**Which biaxial strain in the (0001) plane gives Ag3AsS3 (R3c) the required band gap**

We search for the biaxial strain in the (0001) plane that brings the band gap of Ag3AsS3 (R3c) to 0.94 eV within 0.01 eV, using TPSS in VASP. The crystal structures come from an earlier relaxation with r2SCAN. The setup permits calculations at -3.6, -2.4, -1.2 and 0 % and at no other settings.

At 0 %, the first run yields 1.13 eV.
The search opens at the extreme end of the range, and the result there is too high. That leaves settings on one side only. We run -2.4 % next and obtain 1.02 eV.
A straight line through the last two runs reaches the target at about -4.1 %. The nearest available setting is -3.6 %, which gives 0.94 eV.
That result meets the tolerance, and the search ends after three runs.